The maximum zone-centre phonon frequency without LO shift of 11 crystals of space group P-6m2 is calculated one by one with PET-OMat-S (UPET) until one reaches 441.30 cm⁻¹ within 8.00 cm⁻¹.

Mean nearest-neighbour distance for each candidate, from earlier calculations:

| candidate | mean nearest-neighbour distance (Å) |
|---|---|
| SiGe3 | 2.4400 |
| NiMo5 | 2.6902 |
| KMoAsCl2 | 2.5958 |
| CdNi4Ge | 2.4356 |
| MgMn6Ga3As3 | 2.5541 |
| NdFeCuSi3 | 2.5270 |
| Ba2AgAuP2 | 2.8773 |
| HfAg2PbO4 | 2.1822 |
| KGeAsCl2 | 2.6992 |
| Al6CoAu | 2.4851 |
| TiNi6Si4 | 2.3026 |

Earlier results for crystals of space group P-6m2 show that a larger mean nearest-neighbour distance mostly goes with a lower maximum zone-centre phonon frequency without LO shift. This guides the choice of candidates here.

1. The first candidate, HfAg2PbO4, gives 639.62 cm⁻¹.
2. Above target. The next candidate, Al6CoAu, has a larger mean nearest-neighbour distance of 2.4851 Å and returns 387.19 cm⁻¹.
3. From the last two results, linearly, target at mean nearest-neighbour distance ≈ 2.4202 Å. CdNi4Ge comes closest with 2.4356 Å and gives 285.68 cm⁻¹.
4. Against the heuristic: CdNi4Ge is further from the target. Mean nearest-neighbour distance is not all that counts. Continuing. To bring the result up, TiNi6Si4 is calculated next, with a smaller mean nearest-neighbour distance of 2.3026 Å. It gives 442.05 cm⁻¹.

This crystal fits. No further candidates checked.